## Density of InP (zinc blende) as a function of share of P replaced by N

At which share of P replaced by N does the density of InP (zinc blende) reach 5.088 g/cm³, within 0.100 g/cm³? MACE-MPA-0 calculations in MACE 0.3.16 answer this. The answer is limited to the computed settings, which are 0, 25, 50, 75 and 100 %.

The first run, at 75 %, gives 6.136 g/cm³.

Too high so far. A second run at 25 % fixes the direction and gives 5.018 g/cm³.

This value is close enough to 5.088 g/cm³, so no further runs are needed. Total: two runs.